Screening crystals of space group Imm2 for a given density

Which of the 9 crystals of space group Imm2 has a density within 0.30 g/cm³ of 4.42 g/cm³? I calculated the candidates in turn with PBE, using GPAW 26.7.0. The candidates and their known mean atomic masses are as follows.

```
candidate  mean atomic mass (u)
In3Sb2As                    110
TiAl3                        32
Ta2GeSe                     128
TiNbWN3                      61
VCrP2                        41
Al3Sb2As                     67
Ga3Sb2As                     88
Be4CdTe4S                    69
TaNbBi2                     173
```

Among crystals of space group Imm2, a higher mean atomic mass has generally gone together with a higher density in earlier results. The selection here is guided accordingly.

1. For the first candidate, Al3Sb2As, the density comes out as 3.98 g/cm³.
2. Since the result is below the target, I chose a crystal with a higher mean atomic mass, namely Ga3Sb2As (88 u), which gave 5.24 g/cm³.
3. A linear estimate from the last two results points to a mean atomic mass near 74 u. The closest remaining candidate is Be4CdTe4S, at 69 u, which gives 4.96 g/cm³.

I have to report that the search did not turn up the crystal. From the data collected so far, and following the selection rule, its mean atomic mass ought to lie between 67 u and 69 u. No candidate that has not yet been tried sits in that window. For reference, the closest result was 3.98 g/cm³ for Al3Sb2As.